Here we want to know what share of Bi replaced by Hg brings the lattice parameter a of GeBi2Te4 (R-3m) to 4.3111 Å, within a tolerance of 0.0010 Å. Each step is a calculation with r2SCAN+rVV10 using the unnamed code. Before you choose, check which settings are available. The calculations exist only for 0, 7.14, 12.5 and 25 %.

At 0 %, the first run comes out at 4.3330 Å. With the first run at the end of the range and its value too high, the settings on one side are all that is left. The run with 7.14 % gives 4.3301 Å. We are moving the right way but have not arrived. A run further on, at 12.5 %, gives 4.3177 Å. Since the last step helped but did not go far enough, we continue to 25 %, which yields 4.3116 Å. This result is close enough to the target of 4.3111 Å, and the search stops here after four runs.

Below, each run from the steps above appears once, in the same order as in the text.

```json
[
  {"share replaced (%)": 0, "a (Å)": 4.3330},
  {"share replaced (%)": 7.14, "a (Å)": 4.3301},
  {"share replaced (%)": 12.5, "a (Å)": 4.3177},
  {"share replaced (%)": 25, "a (Å)": 4.3116}
]
```